Matching a wanted static permittivity among crystals of space group Fm-3m

The search covers 12 crystals of space group Fm-3m. The goal is a static permittivity of 12.3, within 1.0. One by one, candidates get an r2SCAN calculation in the unnamed plane-wave code.

For each candidate, the minimum direct gap comes from earlier calculations. They are listed here.

```
candidate  minimum direct gap (eV)
Ba2LuSbO6                    4.400
CaSnF6                       6.669
GeF3                         4.889
Sr2SiGeO6                    2.092
Cs2ZrF6                      7.891
Ba2YSbO6                     4.759
Ba2ScTaO6                    3.628
Ba2TaAlO6                    4.137
Tl2SiF6                      5.373
Cs2SnF6                      6.783
Ba2ZrTiO6                    2.808
Sr2NbAlO6                    3.496
```

A rule of thumb guides the next pick. In earlier results for crystals of space group Fm-3m, those with a larger minimum direct gap mostly have a lower static permittivity.

We start with Cs2ZrF6. The result is 7.2. Too low. CaSnF6 has a smaller minimum direct gap, namely 6.669 eV, so it comes next. It gives 4.4. Against expectation, CaSnF6 moved the value away from the target. The minimum direct gap is only part of the story. We keep looking. To bring the value up, we need a smaller minimum direct gap. Tl2SiF6 has 5.373 eV and gives 12.2. So the search has found its crystal. It took three runs.